# Lattice parameter c of Ge2N2O (Cmc2_1) as a function of share of Ge replaced by Si

Which share of Ge replaced by Si gives Ge2N2O (Cmc2_1) a lattice parameter c of 4.904 Å, within 0.010 Å? Runs with PBE in Quantum ESPRESSO settle it. Runs are possible only at the following settings: 0, 25, 50, 75 and 100 %.

A run at 75 % yields 4.963 Å. That is too high, and one run does not show which way to go. A second run at 100 % gives 4.898 Å.

The result lies within the tolerance, so no further run is needed. An interpolation between the runs gives about 97.7 % for exactly 4.904 Å.